Aim of this series: pick out, from 11 crystals of space group I4/mmm, a crystal with a maximum zone-centre phonon frequency without LO shift of 165.55 cm⁻¹ within 7.00 cm⁻¹, calculating one candidate at a time with r2SCAN in the unnamed plane-wave code. The table below records the mean nearest-neighbour distance of the candidates, taken from earlier calculations.

| candidate | mean nearest-neighbour distance (Å) |
|---|---|
| TiW2 | 2.71 |
| K2Na3I5 | 3.24 |
| MnCo5Pd2 | 2.60 |
| RbK2Mn2F7 | 2.25 |
| LaB2 | 1.93 |
| Cr2Tl | 2.55 |
| FePt2 | 2.65 |
| MnCo5Pt2 | 2.61 |
| KNi2Se2 | 2.56 |
| TiIr3 | 2.73 |
| MnCo5Ni2 | 2.50 |

The next candidate was chosen using earlier results for crystals of space group I4/mmm, in which a larger mean nearest-neighbour distance mostly came with a lower maximum zone-centre phonon frequency without LO shift.

1. First candidate: MnCo5Ni2. Its maximum zone-centre phonon frequency without LO shift came out as 326.10 cm⁻¹.
2. Since the value was too high, the next candidate needed a larger mean nearest-neighbour distance. TiW2, at 2.71 Å, was run and gave 265.20 cm⁻¹.
3. Result too high. Moved to a larger mean nearest-neighbour distance with TiIr3 (2.73 Å): 238.61 cm⁻¹.
4. Above target, so the search went to K2Na3I5, whose mean nearest-neighbour distance of 3.24 Å is larger. Result: 164.26 cm⁻¹.

That matched the target of 165.55 cm⁻¹ within the tolerance, and the search among crystals stopped here.